**Search over share of As replaced by Sb for a prescribed lattice parameter c of Ga2In2As3P (C2)**

Using VASP with PBE, we determined which share of As replaced by Sb brings the lattice parameter c of Ga2In2As3P (C2) to 5.908 Å, allowing a deviation of 0.020 Å. Runs are available at 0, 33.3, 66.7 and 100 % and at no other settings.

A calculation at 66.7 % gives a value of 6.153 Å. This is too high, and since a single run does not indicate which direction to take, a second run was performed at 0 %. It gives 5.917 Å. This lies within the tolerance, and the search ends here.